For HfSiC2 (P6_3mc), which biaxial strain in the (10-10) plane gives a volume per atom of 12.80 Å³ within 0.01 Å³? Calculations with SevenNet-0 in SevenNet answer this. We can run at 0, +0.5, +1 and +1.5 % and at no other setting.

First run, at +1.5 %: 13.02 Å³. The last result was too high. The next step follows because stretching a crystal usually gives it more volume. It is +0.5 %, which gives 12.88 Å³. A straight line through the last two runs reaches the target at about -0.07 %. The nearest available setting is 0 %. It gives 12.81 Å³. This is within the tolerance. The search ends after three runs.